Here the share of Te replaced by S is varied until the refractive index at 193 nm of SiSbTe3 (R-3) comes to 1.33, allowing 0.04 either way. Each run is a rev-vdW-DF2 calculation in VASP. The set of settings is fixed at 0, 33.3, 50, 83.3 and 100 %, and runs outside that set are not possible.

A first run at 100 % comes out at 1.96. The first run used a setting at one end of the range, and its value came out too high. That leaves only the settings on one side, so the next run uses 83.3 %. It gives 1.73. From a straight line through the two most recent results, the target should be at about 54 %. The run at 50 %, as close as possible to that, gives 1.48. The linear estimate from the last two runs is about 30 %. The nearest setting I can use is 33.3 %, and it gives 1.34. This result is close enough to 1.33, and the search ends after four runs.